### Tuning the lattice parameter c of SiC (wurtzite) by pressure

This search concerns SiC (wurtzite): which pressure gives a lattice parameter c of 5.0336 Å, within 0.0050 Å? Each run is a PBE calculation in VASP 6.6.1. Only the settings 0, 5, 10 and 15 GPa are available, so the search is limited to these values.

Run one is at 0 GPa. It gives 5.0740 Å.

Because pressure usually shortens the lattice parameters and the current value is too high, the next setting to try is 5 GPa. This yields 5.0356 Å.

This meets the target of 5.0336 Å within the tolerance. The search is complete.